The share of Hf replaced by Ti at which the maximum zone-centre vibration frequency of Zr3Hf3N4 (Cm) reaches 567 cm⁻¹, within 3 cm⁻¹, is sought by calculations with PET-OMat-S in UPET. Only the settings 0, 33.3, 66.7 and 100 % are available for runs.

At 66.7 %, a value of 553 cm⁻¹ is obtained in the first run. A second run at 33.3 % is needed, because the first value is too low and one run gives no direction. It yields 527 cm⁻¹. A linear estimate from the last two runs places the target at about 85 %. The run is made at 100 %, the nearest available setting, and gives 567 cm⁻¹. This lies within the tolerance of the target, and the search is stopped here.

A complete list of the runs, in the order in which they were carried out, is given below.

| share replaced (%) | max. vibration at Γ (cm⁻¹) |
|---|---|
| 66.7 | 553 |
| 33.3 | 527 |
| 100 | 567 |